Our aim was to tune the share of Zr replaced by Ta until the volume per atom of Zr3HfO8 (I-42m) came within 0.04 Å³ of 10.90 Å³. All runs were done in VASP with PBEsol. The runs were limited to 0, 33.3, 66.7 and 100 %, so no other settings were available to us.

The run at 100 % comes out at 10.24 Å³.

The value from the first run, at the extreme setting, was too low. With only one direction left to go, we moved on to 66.7 %. This run gave 10.78 Å³.

Since the last step helped but did not reach the target, we continued to 33.3 %, which gives 10.91 Å³.

This meets the target of 10.90 Å³ within the tolerance, which ends the search.

An interpolation between the runs puts the exact value of 10.90 Å³ at about 35.9 %.